Which of these 10 films with (100) faces that contain sulfur has an ionisation energy of 5.296 eV, within 0.050 eV? I calculate the ionisation energy one candidate at a time, with HSE06@PBE in GPAW. The structures were relaxed beforehand with r2SCAN. The band gap of every candidate is already known from earlier calculations. I list them here.

```
candidate       crystal structure    film  band gap (eV)
BaTeS2(100)               P-42_1m   3.6 Å            1.8
Mg2SeS(100)                  Pmmn   5.6 Å            1.4
Cd2SeS(100)                Pmn2_1   8.6 Å            2.3
CdBiS2Br(100)                C2/m  19.9 Å            1.7
Cd6TeS5(100)                   C2  18.9 Å            1.9
ZnCd2SeS2(100)              I-4m2   4.1 Å            2.9
Pb2SeS(100)                P4/nmm   4.3 Å            2.2
Cd3SeS2(100)                 Imm2  10.4 Å            2.3
Pb4TeSeS2(100)               C2/m  14.0 Å            1.7
Cd3Se2S(100)                I-4m2   4.3 Å            2.7
```

I rely on a trend seen in earlier results for films with (100) faces that contain sulfur: a larger band gap usually means a higher ionisation energy. First candidate: Cd3Se2S(100). Result: 6.322 eV. That is above the target. Next is Cd6TeS5(100), with a smaller band gap of 1.9 eV. Result: 6.242 eV. Too high. Moving to a smaller band gap, the next choice is CdBiS2Br(100) (1.7 eV), which yields 5.627 eV. The result is above the target, so the next pick has a smaller band gap. That is Mg2SeS(100), with 1.4 eV, and it gives 5.292 eV. This crystal fits, which ends the search.